**Share of O replaced by S as a handle on the volume per atom of Ba3Sr3Pb2O2 (P-4m2)**

So, for Ba3Sr3Pb2O2 (P-4m2), we're looking for the share of O replaced by S where the volume per atom comes out at 34.203 Å³, within 0.500 Å³. Each run is a PBE calculation in CP2K 2026.2. Our options for the calculation are 0, 25, 50, 75 and 100 %. Any answer has to be one of these.

Our first run is at 50 %, and it returns 36.554 Å³. Higher than we want. A single run can't show the direction, so we take 100 % next and get 41.845 Å³. Put a straight line through the last two results and it crosses the target around 28 %. The closest setting on offer is 25 %, which gives 34.356 Å³. Close enough to 34.203 Å³, and the search ends after three runs.